I want to know at what biaxial strain in the (001) plane the density of KIn2SbC (P4mm) comes to 4.49 g/cm³, within 0.01 g/cm³, and I determine this from PBE calculations run in CP2K. My runs are limited to -1.5, 0, +1.5 and +3 %.

Starting point: 0 %, with a result of 4.55 g/cm³.
The value so far is too high. Since stretching a crystal usually lowers its density, I moved to +3 %, which gave 4.43 g/cm³.
A straight line through the last two runs reaches the target at about +1.5 %. The nearest available setting is +1.5 %, which gives 4.49 g/cm³.
The result is within tolerance of the target, so no further runs are needed. Total: three runs.